The aim is a mean nearest-neighbour distance of 2.177 Å (tolerance 0.001 Å) for ZnBeS2 (P3m1), to be reached by varying the strain along [0001] under uniaxial stress. Calculations use PET-OMAD-S in UPET. Calculations are available only at 0, +1, +2 and +3 %.

We start at 0 % and obtain 2.155 Å. The value obtained so far is too low. It is known that stretching a crystal usually moves its atoms apart, so the search moves to +2 % and obtains 2.169 Å. A straight line through the last two runs reaches the target at about +3.1 %. The nearest available setting, +3 %, gives 2.177 Å. No further adjustment is required, as this result meets the tolerance.